The question is which of 13 crystals of space group Cmcm reaches a band gap of 0.963 eV within 0.200 eV. Calculations with SCAN in VASP address one candidate at a time. The calculations use structures relaxed earlier with r2SCAN. For each candidate the mean atomic mass is known in advance:

| candidate | mean atomic mass (u) |
|---|---|
| LaPd | 122.7 |
| CrPO4 | 24.5 |
| CaSO4 | 22.7 |
| CrAsO4 | 31.8 |
| CrSbO4 | 39.6 |
| Ca2AuP | 77.0 |
| TaFeO4 | 50.1 |
| VBiSe4 | 96.0 |
| GaRe3 | 157.1 |
| BiPO4 | 50.7 |
| CsCu2I3 | 106.8 |
| Ta2NbC3 | 81.8 |
| ZrHfAl6 | 54.0 |

For crystals of space group Cmcm, earlier results indicate that band gaps mostly fall as mean atomic masses rise. Candidates are chosen accordingly.

The first candidate is ZrHfAl6, with a band gap of 0.000 eV. Below target. CrAsO4, whose mean atomic mass is lower at 31.8 u, gives 1.696 eV. The last two results, joined by a straight line, place the target near a mean atomic mass of 41.4 u. CrSbO4, with 39.6 u, is closest of those left. Result: 1.074 eV. This crystal satisfies the search for 0.963 eV. Total: three runs.